## Finding the biaxial strain in the (010) plane that gives Ni3Sn2Bi2 (C2/m) the wanted mean nearest-neighbour distance

Using the unnamed code with PBEsol, I looked for the biaxial strain in the (010) plane at which the mean nearest-neighbour distance of Ni3Sn2Bi2 (C2/m) came to 2.622 Å, allowing a deviation of 0.001 Å. I was limited to runs at -3, -2, -1 and 0 %, so no intermediate settings were tried.

At -3 %, the first result was 2.606 Å. Since stretching a crystal usually moves its atoms apart and the current value was too low, the next run went to -2 %. That run gave 2.617 Å.

That moved in the right direction but fell short, so I went further, to -1 %, which gave 2.622 Å. That matched the target of 2.622 Å within the tolerance, so I stopped.